We calculate the volume per atom of TiCoSi (P-62m) with PBE in the unnamed plane-wave code at several values of the biaxial strain in the (0001) plane, and stop when it reaches 12.893 Å³ within 0.010 Å³. We restrict the search to -0.5, 0, +0.5 and +1 %, since the setup allows runs at these settings only.

Our first run uses 0 % and returns 12.969 Å³. The current value is too high, and stretching a crystal usually gives it more volume. The next run therefore uses -0.5 % and returns 12.899 Å³. This falls within the tolerance, which completes the search in two runs.